### Search for the strain along the line at right angles to a shortest lattice vector under uniaxial stress that gives GaS (single layer) a target electron affinity

Target: an electron affinity of 3.567 eV for GaS (single layer), within 0.002 eV, reached by adjusting the strain along the line at right angles to a shortest lattice vector under uniaxial stress. Each run is an HSE06@PBE calculation in GPAW. The geometries used here come from an earlier relaxation with PBE. The available settings are limited to -0.5, 0, +0.5 and +1 %.

At +1 %, the first result is 3.645 eV. An extreme setting was used first and produced a result above the target. Only one side of the range is left to search. +0.5 % gave 3.605 eV.

A linear estimate from the last two runs puts the target near +0.03 %. The closest setting available is 0 %, which gives 3.566 eV. With this, the target of 3.567 eV is matched within the tolerance. The search ends here.